The density of states near the Fermi level of Si5Ge2C3 (I-4m2) is to be brought to 0.17 states/eV per atom, within 0.01 states/eV per atom, by choosing the biaxial strain in the (001) plane. Each run is a GFN1-xTB calculation in tblite. All structures were first relaxed using r2SCAN. The runs are restricted to -3, -1.5, 0 and +1.5 %, and no other settings are available.

A first calculation at 0 % yields 0.10 states/eV per atom. This is too low, and one run does not show which way to go, so a second run is made at +1.5 %. It gives 0.06 states/eV per atom.

A straight line through the last two runs reaches the target at about -2.6 %. The nearest available setting is -3 %, which gives 0.17 states/eV per atom. This is within the tolerance of the target, so the search ends here.

The runs described above are collected in the following table, in the order they were performed.

| strain (%) | DOS within 0.2 eV of the Fermi level (states/eV per atom) |
|---|---|
| 0 | 0.10 |
| 1.5 | 0.06 |
| -3 | 0.17 |